Finding the thickness of a film with (110) faces that gives MgSiN2 (I-42d) the desired ionisation energy

The search described below seeks the thickness of a film with (110) faces at which MgSiN2 (I-42d) has an ionisation energy of 5.471 eV, within 0.006 eV, with every run done with LDA in SIESTA 5.4.2. The geometries were taken from an earlier relaxation with PBE. Runs are available at 4.9, 6.5, 8.2 and 9.8 Å and at no other settings, which means the setting in question can only be one of these.

The search begins at 8.2 Å, where the result is 5.455 eV.
The result falls short of the target, and a second point is needed to tell which way to move. At 6.5 Å, the value is 5.371 eV.
The last step went the wrong way, so the next run is placed on the other side, at 9.8 Å, and gives 5.471 eV.
The result is within the tolerance of the target, which concludes the search.

For reference, the runs discussed so far are listed below in chronological order.

| thickness (Å) | ionisation energy (eV) |
|---|---|
| 8.2 | 5.455 |
| 6.5 | 5.371 |
| 9.8 | 5.471 |